Using SevenNet-0 in SevenNet, we look for the share of Mg replaced by Cd at which MgZnO2 (P-4m2) has a density of 5.18 g/cm³, give or take 0.10 g/cm³. The workflow can run calculations only at 0, 33.3, 66.7 and 100 %.

At 66.7 %, the first calculation gives 5.42 g/cm³.

This is above the target, and one run does not show which way to go, so a second run is made at 33.3 %. It gives 4.80 g/cm³.

Since 33.3 % and 66.7 % are neighbours and their results enclose 5.18 g/cm³ without either being within the tolerance, no available setting satisfies the criterion. The closest result, 5.42 g/cm³, comes from 66.7 %. A straight line drawn between the two results meets the target at about 54 %.